## Finding the share of Sn replaced by C that gives Si5Sn3 (P-43m) a chosen volume per atom

For Si5Sn3 (P-43m), we look for the share of Sn replaced by C at which the volume per atom equals 20.92 Å³ within 0.70 Å³. Each run uses PBE in GPAW 26.7.0. We can run the calculation only at 0, 33.3, 66.7 and 100 %.

At 0 %, the starting point, the calculation yields 25.80 Å³. An extreme setting starts the search, and its result exceeds the target. This leaves candidates on one side only. Among them, 33.3 % comes next and gives 20.64 Å³.

This lies within the tolerance, and the search ends after two runs. The runs, interpolated, give 20.92 Å³ exactly at about 31.5 %.